This record addresses the following question: at which biaxial strain in the (010) plane does the volume per atom of Al2AsN (Cm) reach 15.78 Å³, within 0.02 Å³? The answer is determined by calculations with SevenNet-l3i5 in SevenNet. Results exist for the settings -1, -0.5, 0, +0.5 and +1 % only. Intermediate settings were not computed.

The search begins at 0 %, where the result is 15.87 Å³. As stretching a crystal usually gives it more volume, and the value obtained so far was too high, the search continued with -1 %. The result was 15.71 Å³. A linear estimate from the last two results places the target near -0.56 %. The closest setting, -0.5 %, gives 15.79 Å³. The result is close enough to 15.78 Å³, so no further runs are needed. The search took three runs.